At which biaxial strain in the (0001) plane does the volume per atom of AlGa2InO6 (P-3m1) reach 10.751 Å³, within 0.010 Å³? Calculations with PBEsol in VASP answer this. Runs are possible only at -1, -0.5, 0, +0.5 and +1 %.

We start at 0 %. The result is 10.693 Å³. The current value is too low. The next setting follows from physics, because stretching a crystal usually gives it more volume. We choose +1 %. It yields 10.818 Å³.

A straight line through the two latest points suggests +0.46 %. Running at +0.5 %, as close as the settings allow, gives 10.756 Å³. This falls within the tolerance of the target value, 10.751 Å³. The search ends after three runs.